At which biaxial strain in the (001) plane does the density of Ba2IrO4 (I4/mmm) reach 7.99 g/cm³, within 0.02 g/cm³? We answered this with calculations using r2SCAN in the unnamed code. The available runs are restricted to -1, 0, +1 and +2 %, and intermediate settings were not computed.

The first run, at +1 %, gives 8.10 g/cm³. The value so far is too high, and since stretching a crystal usually lowers its density, the next run moved to +2 %, which gave 7.99 g/cm³. The result falls within the tolerance, so no further runs are needed. In total the search took two runs.